**Biaxial strain in the (001) plane as a control on the mean nearest-neighbour distance of GaAlP2 (P-4m2)**

We sought the biaxial strain in the (001) plane at which the mean nearest-neighbour distance of GaAlP2 (P-4m2) reached 2.4122 Å to within 0.0008 Å, using GFN1-xTB calculations in tblite. The available runs covered -1, -0.5, 0, +0.5 and +1 % and no other settings.

The search began at +1 %, with a result of 2.4162 Å. So far the value had been too high. As stretching a crystal usually moves its atoms apart, the search continued at +0.5 %, where the result was 2.4122 Å. It was within the tolerance, so the search stopped there.